# Searching films with (11-20) faces for a target ionisation energy

Using LDA in Quantum ESPRESSO, we calculate the ionisation energy of 12 films with (11-20) faces one after another until one reaches 6.87 eV within 0.07 eV. The structures come from a prior relaxation with PBEsol. Earlier calculations provide the band gap for every candidate, as the following table shows.

| candidate | crystal structure | film | band gap (eV) |
|---|---|---|---|
| ZnCd2Te2S(11-20) | P3m1 | 8.6 Å | 1.36 |
| BN(11-20) | wurtzite | 5.1 Å | 3.81 |
| Si5Sn(11-20) | P3m1 | 7.9 Å, H-capped | 1.09 |
| AlBAsN(11-20) | R3m | 9.8 Å | 0.66 |
| Cd2TeS(11-20) | – | 8 Å, Te at the surface | 1.73 |
| MgTe(11-20) | wurtzite | 20.5 Å | 2.40 |
| InGaZnO4(11-20) | R3m | 8.3 Å | 1.37 |
| SiGe(11-20) | wurtzite | 7.8 Å, H-capped | 1.56 |
| GeSiC2(11-20) | R3m | 9.5 Å, H-capped | 2.08 |
| NaYSO(11-20) | P3m1 | 8.5 Å | 2.71 |
| TiSiC2(11-20) | P6_3mc | 8.1 Å | 0.60 |
| GaBP2(11-20) | P3m1 | 7.0 Å | 0.86 |

We rely on earlier results for films with (11-20) faces, in which a larger band gap mostly accompanies a higher ionisation energy, to select among the candidates.

A first calculation for NaYSO(11-20) gives 5.07 eV. This is too low, so we turn to a crystal with a larger band gap: BN(11-20), with 3.81 eV, gives 6.88 eV. With this result, the search finds the crystal that matches the target of 6.87 eV.